Determination of the pressure at which In6SbAs2P3 (P-4m2) attains a specified density

For In6SbAs2P3 (P-4m2), the pressure is to be found at which the density equals 5.250 g/cm³ within 0.030 g/cm³. Runs are made with PBEsol in VASP. Runs are limited to the following settings: 0, 2, 4, 6 and 8 GPa.

The first run, at 8 GPa, gives 5.849 g/cm³. A value that is too high has been obtained up to this point. Given that pressure raises the density, the next run is made at 4 GPa. The result is 5.579 g/cm³. A straight line through the last two runs reaches the target at about −0.9 GPa. The nearest available setting, 0 GPa, gives 5.249 g/cm³. With this result inside the tolerance, the search is complete after three runs.